### AlGaInP3 (P3m1): the biaxial strain in the (0001) plane needed for a target mean nearest-neighbour distance

This search finds the biaxial strain in the (0001) plane that gives AlGaInP3 (P3m1) a mean nearest-neighbour distance of 2.376 Å, within 0.001 Å. Each run is an AM05 calculation in VASP. No setting other than -2, -1, 0, +1 and +2 % can be run.

Starting at 0 %, the value is 2.389 Å.

So far the result is too high. Because stretching a crystal usually moves its atoms apart, the search moves to -2 %. The result there is 2.376 Å. This is within the tolerance, so the search ends.